The exercise asked which of 13 crystals of three elements had a minimum direct gap of 4.35 eV, within 0.20 eV. The minimum direct gap was calculated with r2SCAN+D4 in the unnamed code, one candidate at a time.

Earlier calculations had given the volume per atom for every candidate. These values are collected in the following table.

```
candidate,volume per atom (Å³)
SrSiO3 (cubic perovskite),9.7
TeH3C4 (P2_1/c),13.6
MgSbSe3 (R-3),26.8
Mg3ZnO4 (Cmmm),9.3
Ca2SiO4 (I4/mmm),10.5
Al2In3P5 (I-4m2),23.3
LaAlO3 (R-3c),10.8
Zn3In2S6 (P3m1),21.3
NaInBr4 (P3m1),27.6
GaAlSb2 (Pmn2_1),28.8
LiAlO2 (R-3m),7.9
AlCuS2 (P6_3/mmc),18.3
GaAuS2 (I-42d),20.9
```

For crystals of three elements, earlier results indicated that a larger volume per atom mostly went with a smaller minimum direct gap. We used this to choose among the candidates. Starting with TeH3C4, we found a minimum direct gap of 2.17 eV. Since the value was below the target, the search moved to a smaller volume per atom with LiAlO2, at 7.9 Å³, which gave 7.71 eV. Drawing a straight line through the last two results, we estimated that the target lay at a volume per atom of about 11.4 Å³. The closest remaining candidate was LaAlO3 (10.8 Å³), which gave 4.45 eV. This crystal met the target within the tolerance, and the search ended after three runs.